### A screen of crystals that contain lithium for a chosen mean nearest-neighbour distance

Using HSE06 in VASP 6.6.1, the mean nearest-neighbour distance was computed candidate by candidate to find, among 12 crystals that contain lithium, one at 1.97 Å within 0.04 Å.

The previously known mean atomic mass of the candidates is tabulated below.

| candidate | structure | mean atomic mass (u) |
|---|---|---|
| Li2GeTe3 | Imm2 | 78 |
| Li6I3N | P-3m1 | 44 |
| KLiZnTe2 | I-4m2 | 73 |
| LiInSi2O6 | C2/c | 27 |
| Li2SnTe3 | Cm | 86 |
| Li2AlPt | F-43m | 59 |
| LiTaO2 | P6_3/mmc | 55 |
| Li3Sb | Fm-3m | 36 |
| Li3BiO4 | I-42m | 37 |
| LiGaHg2Te4 | I-4 | 124 |
| LiMg2AlSe4 | I-42m | 50 |
| LiN3 | C2/m | 12 |

Among crystals that contain lithium, a higher mean atomic mass had mostly gone with a larger mean nearest-neighbour distance in earlier results, and this was used to select the next candidate.

1. For Li6I3N, calculated first, the mean nearest-neighbour distance came out as 2.47 Å.
2. The result exceeded the target, so a candidate with a lower mean atomic mass was calculated next. For LiN3, with 12 u, the result was 1.43 Å.
3. A straight line through the last two results placed the target at a mean atomic mass of about 29 u. Of the remaining candidates, LiInSi2O6 came closest, with 27 u, and gave 1.70 Å.
4. A linear estimate based on the last two results gave a mean atomic mass of about 42 u. The candidate Li3BiO4, with 37 u, was closest and resulted in 1.98 Å.

This crystal was therefore identified as the one sought, and the search ended after four runs.